# Finding a target density among crystals that contain bismuth

Using PBE+D3(BJ) in VASP 6.6.1, I calculate the density of 10 crystals that contain bismuth one by one until one comes to 6.2 g/cm³, within 0.1 g/cm³.

The mean atomic mass is known for all candidates. The table below shows it.

```
candidate           mean atomic mass (u)
NbBi2SbF2 (P-6m2)                 111.77
Ga2Bi2Te3 (R-3m)                  134.32
AgBiH4O4 (P2/m)                    38.49
TaBiS4 (P2/m)                      86.36
NbBiTe4 (P-6m2)                   135.38
NbBiAs2Cl2 (P-6m2)                 87.11
BiSb3Te4S2 (Cm)                   114.88
TaBiSe2S2 (P3m1)                  102.00
BiSb2S3 (P3m1)                     91.45
BiAsN2F2 (C2/c)                    58.32
```

Among crystals that contain bismuth, earlier results show that a higher mean atomic mass mostly comes with a higher density. So I use the mean atomic mass to decide which candidate to try.

I begin the search with Ga2Bi2Te3 and obtain 8.0 g/cm³.

Too high. The next candidate should have a lower mean atomic mass, so I pick NbBiAs2Cl2 (87.11 u), which gives 6.7 g/cm³.

A straight line through the last two results puts the target at a mean atomic mass of about 68.95 u. Of the candidates left, BiAsN2F2 comes nearest (58.32 u), and it gives 6.2 g/cm³.

With this result I have found the crystal I was looking for.